## GeSn (zinc blende): finding the pressure that gives a chosen change in volume per atom

The target is a change in volume per atom of −2.645 % for GeSn (zinc blende), to within 0.300 %. Runs with PBEsol in VASP at different values of the pressure are used to locate it. We were able to run the calculations at 1.5, 3, 4.5 and 6 GPa, and at no other settings.

The first run, at 4.5 GPa, gives −6.992 %. The first value is too low. A run at 1.5 GPa is needed to establish the direction, and it gives −2.693 %. This is within the tolerance of the target, so the search ends here.